I look for a mean nearest-neighbour distance of 2.29 Å, within 0.02 Å, among 13 crystals that contain cadmium. The calculations are done with PBEsol in VASP, one crystal at a time.

I already know the mean atomic mass of all candidates. Here it is:

| candidate | structure | mean atomic mass (u) |
|---|---|---|
| ZnCdSe4 | P2_1/c | 82.3 |
| ZnCdSnO3 | P3m1 | 57.4 |
| SrCaCd2O4 | P4/mmm | 52.1 |
| Cd6TeSe3S2 | C2 | 91.9 |
| Cd5Hg2S7 | R3m | 84.8 |
| ZnCd2S3 | Cmc2_1 | 64.4 |
| CdCu2SnTe4 | Ama2 | 108.6 |
| HfCdO3 | I4/mcm | 67.8 |
| CdSiP2 | I-42d | 50.6 |
| Cd3Au9Sn2Pb | R3 | 170.3 |
| Mg2Zn2CdSe5 | I-4m2 | 68.7 |
| Cd2Hg2SeS3 | P3m1 | 100.1 |
| BaCdO2 | P4/mmm | 70.4 |

For crystals that contain cadmium, I know from earlier results that the mean nearest-neighbour distance mostly rises with the mean atomic mass. Where I need a larger mean nearest-neighbour distance, I pick a candidate whose mean atomic mass is higher.

Starting with Cd5Hg2S7, I get 2.53 Å. Since the value lies above the target, I choose a crystal with a lower mean atomic mass. This is SrCaCd2O4 (52.1 u), which gives 2.28 Å. This is near enough to 2.29 Å, and I take this crystal as the one sought.